Target for AlAu2Sn (P-6m2): a volume per atom of 21.20 Å³, within 0.01 Å³. I change the strain along [0001] under uniaxial stress and calculate each setting with PW91 in GPAW 26.7.0. I can only run the calculations at -2.25, -1.5, -0.75 and 0 %.

First setting tried: -0.75 %. Result: 21.26 Å³.

So far the result is too high. I know that stretching a crystal usually gives it more volume, so the next setting to try was -1.5 %. It gave 21.20 Å³. Close enough to 21.20 Å³. Search done.